Which strain along [010] under uniaxial stress brings the volume per atom of Si3GeSn2 (Imm2) to 24.61 Å³, give or take 0.02 Å³? Runs with PBEsol in VASP 6.6.1 settle it. The available runs cover -1.5, 0, +1.5 and +3 % and nothing in between.

Starting from 0 %, the calculation gives 24.80 Å³.

It is known that stretching a crystal usually gives it more volume. With the current value too high, the search moves to −1.5 % and obtains 24.60 Å³.

With the target reached within the tolerance, no further runs are needed. In total the search took two runs.

Exactly 24.61 Å³ would lie at about −1.43 %, judging by interpolation between the runs.